Which of 12 crystals of three elements has a maximum zone-centre phonon frequency without LO shift of 359.0 cm⁻¹, within 20.0 cm⁻¹? To find out, the maximum zone-centre phonon frequency without LO shift is calculated with LDA in the unnamed plane-wave code, one candidate at a time.

Earlier calculations already provide the mean nearest-neighbour distance of each candidate, listed in the table below.

```
candidate          mean nearest-neighbour distance (Å)
CdCN2 (R-3m)                                      1.50
BaTiO3 (R3m)                                      2.06
Sc2AlCo (P4/mmm)                                  2.71
Ga2BP3 (Cc)                                       2.08
SnSiO4 (Cmmm)                                     1.82
LiGaO2 (P6_3/mmc)                                 1.80
GaAgO2 (P3m1)                                     1.91
MnAlCo2 (Heusler)                                 2.41
NbSbO4 (Cmmm)                                     2.01
GaAgO2 (P6_3/mmc)                                 1.99
CaZnO2 (P3m1)                                     2.00
AlInP2 (P-4m2)                                    2.40
```

Past results for crystals of three elements suggest that a larger mean nearest-neighbour distance mostly comes with a lower maximum zone-centre phonon frequency without LO shift. The search leans on that tendency when picking candidates.

For LiGaO2, the first crystal tried, the result is 965.0 cm⁻¹.

That is too high, so the next candidate should have a larger mean nearest-neighbour distance: Ga2BP3, with 2.08 Å. It gives 690.4 cm⁻¹.

A linear estimate places the target at a mean nearest-neighbour distance of around 2.42 Å, so the next candidate is MnAlCo2, whose mean nearest-neighbour distance is 2.41 Å. It gives 365.9 cm⁻¹.

This result is close enough to the target of 359.0 cm⁻¹, which makes this crystal the one sought.